### A target effective hole mass among crystals of space group I-42d

Which crystal, of 9 crystals of space group I-42d, reaches an effective hole mass of 0.565 mₑ, within 0.020 mₑ? Candidates are calculated singly with PBEsol in GPAW. Known values of the band gap, from earlier calculations:

```
candidate  band gap (eV)
AlAgS2             1.786
Ga2SiSe            0.920
AlAgSe2            1.064
SiGe2Sn            0.357
AlInAs2            0.748
AlAgTe2            1.085
BeSiAs2            0.919
GePbH2O4           3.812
CdSiAs2            0.593
```

Earlier results for crystals of space group I-42d suggest that a larger band gap usually comes with a larger effective hole mass. The search uses this. AlInAs2 comes first. Its effective hole mass is 0.128 mₑ. Below the target. AlAgS2 has a larger band gap, 1.786 eV, and gives 0.691 mₑ. Above the target. AlAgTe2 has a smaller band gap, 1.085 eV, and gives 0.226 mₑ. The search ends here without a match. Going by the results so far and the search rule, the wanted crystal should have a band gap between 1.085 eV and 1.786 eV. None of the untried candidates falls in that range. The closest result was that of AlAgS2, at 0.691 mₑ.